Among 11 crystals that contain zinc, a crystal with a band gap of 0.57 eV, within 0.06 eV, is sought. Candidates are calculated one after another with PBE+D3(BJ), using GPAW. Prior to these calculations, the structures had been relaxed with PBEsol.

The candidates are listed below together with their mean atomic mass, which is known in advance.

| candidate | structure | mean atomic mass (u) |
|---|---|---|
| Mg2Zn3CdO6 | Pmmm | 37.76 |
| MgZnTe2 | P3m1 | 86.22 |
| Zn3CdHg2Se6 | Cm | 98.63 |
| Mg2Zn3CdS6 | P3m1 | 45.79 |
| Zn2Cd2TeSe3 | P3m1 | 90.01 |
| ZnTe | P6_422 | 96.49 |
| Mg2Zn3CdTe6 | P3m1 | 93.56 |
| ZnSnSb2 | P-4m2 | 106.90 |
| Mg2Zn3CdO6 | P3m1 | 37.76 |
| Zn3Bi2S2Cl8 | C2/m | 64.12 |
| Mg2Zn3CdSe6 | P3m1 | 69.25 |

Earlier results show a trend for crystals that contain zinc: those with a higher mean atomic mass mostly have a smaller band gap. Candidates are chosen with this in mind.

The first candidate is Mg2Zn3CdTe6, with a calculated band gap of 1.13 eV.

Because the result lies above the target, the choice falls on a crystal with a higher mean atomic mass, namely ZnSnSb2 (106.90 u). The calculated value is 0.00 eV.

From the last two results, a straight line gives a mean atomic mass of about 100.17 u as the estimate for the target. The candidate closest to it among those remaining is Zn3CdHg2Se6 (98.63 u), for which the calculation gives 0.26 eV.

This is below the target, so a crystal with a lower mean atomic mass is taken next. The choice is ZnTe, whose mean atomic mass is 96.49 u, and it gives 0.54 eV.

The result matches the target of 0.57 eV within the tolerance, so this crystal is the one sought, found after four runs.